Using PET-MAD-S 1.6 in UPET 0.3.1, we will search for the pressure at which the mean nearest-neighbour distance of La2AuSi3Ge3 (Amm2) comes to 2.5509 Å, allowing a deviation of 0.0020 Å. Before you choose, check which settings are available. The calculations exist only for 0, 1, 2 and 4 GPa.

At 0 GPa, the first run comes out at 2.5841 Å.

So far the value is too high. Since pressure usually brings the atoms closer together, the next setting should lie on the side this points to, so we try 1 GPa. It gives 2.5752 Å.

From the last two runs, a linear estimate puts the target at roughly 3.7 GPa. We take 4 GPa, the nearest available setting, and obtain 2.5514 Å.

That is within the tolerance of the target, so the search is finished.